**Screening crystals that contain strontium for a target mean nearest-neighbour distance**

The aim is to identify which of 15 crystals that contain strontium has a mean nearest-neighbour distance of 2.220 Å, within 0.030 Å. The mean nearest-neighbour distance is calculated for one candidate at a time, using r2SCAN in GPAW.

The following table lists the candidates and their known mean atomic mass.

\begin{tabular}{lrr}
\hline
candidate & structure & mean atomic mass (u) \\
\hline
SrHfAl2O6 & P4/mmm & 41.6 \\
BaSr2Hf3O9 & P4/mmm & 66.1 \\
SrWO4 & I4\_1/a & 55.9 \\
Ba2SrTi3O9 & Pm & 43.3 \\
SrF2 & fluorite & 41.9 \\
Sr3Hf3In2C2 & P-4m2 & 105.2 \\
SrLaAuSi3 & Amm2 & 84.6 \\
SrAl2Si2 & P-3m1 & 39.6 \\
SrPt2BiP & I4mm & 143.5 \\
BaSrCu4O4 & I-4m2 & 54.3 \\
SrMg2Pb & P4/mmm & 85.9 \\
SrCaSn2O6 & Fm-3m & 46.1 \\
Sr2AlSbO6 & Fm-3m & 42.0 \\
SrZr2PbO6 & P4/mmm & 57.3 \\
Sr2ZnP2 & I4/mmm & 60.5 \\
\hline
\end{tabular}

Earlier results for crystals that contain strontium show that those with a higher mean atomic mass mostly have a larger mean nearest-neighbour distance. This relation is used to guide the choice of candidates.

The first calculation is carried out for Sr3Hf3In2C2 and yields a mean nearest-neighbour distance of 2.570 Å.

The value lies above the target. The search therefore moves to SrLaAuSi3, whose mean atomic mass of 84.6 u is lower, and obtains 2.681 Å.

Contrary to expectation, the result for SrLaAuSi3 is further from the target. The mean atomic mass alone does not account for the behaviour, and the search continues. Since the result exceeds the target, the next candidate should have a lower mean atomic mass. SrCaSn2O6, at 46.1 u, is selected and yields 2.183 Å.

From the last two results, a linear estimate indicates a mean atomic mass of approximately 49.0 u. The next candidate is therefore BaSrCu4O4 (54.3 u), with the result 1.982 Å.

The calculation for BaSrCu4O4 moves the result away from the target. Since this contradicts the rule of thumb, the mean atomic mass cannot be the only relevant factor. The search proceeds with the remaining candidates. As the result is too low, a candidate with a higher mean atomic mass is taken next. For BaSr2Hf3O9 (66.1 u), the calculation gives 2.234 Å.

This is the crystal that was sought, and the search concludes here.